Finding a target minimum direct gap among crystals that contain silicon

Question: which of 10 crystals that contain silicon reaches a minimum direct gap of 2.5 eV, within 0.1 eV? Candidates are taken one by one and calculated with LDA in GPAW 26.7.0. The crystal structures were relaxed beforehand with PBE, a different method from the one used for these values.

For every candidate the mean atomic mass is known in advance. It is given in the table below.

```
candidate  structure  mean atomic mass (u)
SiGeO4       P-42_1m                    27
SiGeSn2O8       Cmmm                    39
HfSiGe2O6     P4/mmm                    45
TiSi3O8          P-4                    22
ScNbSi2O8      I-4m2                    27
Si2TeS3           C2                    47
Cd2SiGeO6         R3                    42
Si2SnC3         P3m1                    35
HfSiO4            C2                    45
SiO2           Fd-3m                    20
```

Earlier results for crystals that contain silicon show that those with a higher mean atomic mass mostly have a smaller minimum direct gap. This guides the choice of the next candidate.

The first candidate is Cd2SiGeO6, with a minimum direct gap of 1.8 eV.

Since the value lies below the target, we take Si2SnC3, whose mean atomic mass is lower at 35 u. Its result is 2.4 eV.

So this crystal meets the target 2.5 eV, and no further candidates need to be checked.